Which of the crystals of space group R-3m reaches the wanted mean nearest-neighbour distance

We searched 11 crystals of space group R-3m for one with a mean nearest-neighbour distance of 2.66 Å, to within 0.03 Å. Candidates were calculated one after the other with SCAN in VASP 6.6.1. For all candidates, the mean atomic mass is already known. The values are given in the following table.

| candidate | mean atomic mass (u) |
|---|---|
| Ni3Pb2S2 | 93.51 |
| Sc2SeS | 50.24 |
| YScN2 | 40.47 |
| Sc2TeSe | 74.12 |
| PtIr | 193.65 |
| CuScO2 | 35.12 |
| Sc3GaN4 | 32.58 |
| Cs2O | 93.94 |
| Hf2Al3Ni | 82.77 |
| SnPbSe2 | 120.96 |
| Ag5Ge2 | 97.80 |

For crystals of space group R-3m, earlier results indicate that the mean nearest-neighbour distance is mostly larger where the mean atomic mass is higher. The choice of candidates follows this trend.

1. The first candidate is CuScO2, whose mean nearest-neighbour distance comes out as 1.90 Å.
2. Since the result is too low, we moved to a higher mean atomic mass and calculated Ag5Ge2 (97.80 u), obtaining 2.66 Å.

The target of 2.66 Å is met by Ag5Ge2, with 2.66 Å. The search needed two runs.